For SnAs (rock salt) we seek the pressure that brings its entropy at 298 K to 43.2 J/(K·mol of atoms), allowing a tolerance of 0.1 J/(K·mol of atoms). The calculations are run with PET-OMAD-S in UPET. We are restricted to the settings 0, 1, 2, 3 and 4 GPa, since runs are possible at these and at no others.

Starting at 0 GPa, the result is 44.0 J/(K·mol of atoms). The opening run, at an extreme setting, gave too high a value. That leaves settings on a single side. Next is 1 GPa, with a result of 43.3 J/(K·mol of atoms). This is within the tolerance, so the search stops here.